Selecting from films with (110) faces on the basis of surface energy

Among 15 films with (110) faces, we seek one with a surface energy of 2.394 J/m² to within 0.090 J/m², calculating the surface energy with PBEsol in GPAW for one candidate at a time.

The mean nearest-neighbour distance of each candidate, known from earlier calculations, is listed below.

| candidate | crystal structure | film | mean nearest-neighbour distance (Å) |
|---|---|---|---|
| WMoSi4(110) | C2/m | 8.9 Å | 2.541 |
| AlGaIrRu(110) | P4mm | 8.5 Å | 2.550 |
| Cs2NaInCl6(110) | Fm-3m | 11.1 Å | 2.733 |
| Fe2NiPt(110) | Pmmm | 4.2 Å | 2.444 |
| SiSn3(110) | I-42d | 5.6 Å | 2.851 |
| TaNb2CN2(110) | I4mm | 6.6 Å | 2.118 |
| TiVSi4(110) | F222 | 4.0 Å | 2.487 |
| AuPd(110) | P4/mmm | 8.0 Å | 2.787 |
| LiMgPdSn(110) | F-43m | 9.1 Å | 2.711 |
| AlWAs(110) | I4mm | 4.6 Å | 2.551 |
| MoSiGe(110) | C2/m | 6.0 Å | 2.539 |
| CrAlCo2(110) | Heusler | 4.0 Å | 2.284 |
| NaI(110) | rock salt | 11.3 Å | 3.127 |
| FeNi(110) | P4/mmm | 10.5 Å | 2.454 |
| ZnSnSb2(110) | I-42d | 6.7 Å | 2.667 |

Among films with (110) faces, previous calculations show that a larger mean nearest-neighbour distance generally accompanies a lower surface energy. The selection is informed by this correlation.

The initial calculation, for NaI(110), returns a surface energy of 0.230 J/m².

The result is below the target, so MoSiGe(110), with a smaller mean nearest-neighbour distance of 2.539 Å, is calculated next and gives 2.189 J/m².

A straight line through the last two results places the target at a mean nearest-neighbour distance of about 2.477 Å. Of the remaining candidates, TiVSi4(110) (2.487 Å) comes closest and gives 2.087 J/m².

With TiVSi4(110), the result diverges from the target despite the rule of thumb, suggesting that factors other than the mean nearest-neighbour distance also play a role. The search goes on. Since the result lies below the target, the next candidate should have a smaller mean nearest-neighbour distance. The choice is Fe2NiPt(110) (2.444 Å), giving 2.215 J/m².

With the value too low, a smaller mean nearest-neighbour distance is sought, and CrAlCo2(110) (2.284 Å) is selected. It returns 2.395 J/m².

As this matches the target within the tolerance, the crystal sought has been found and the search terminates.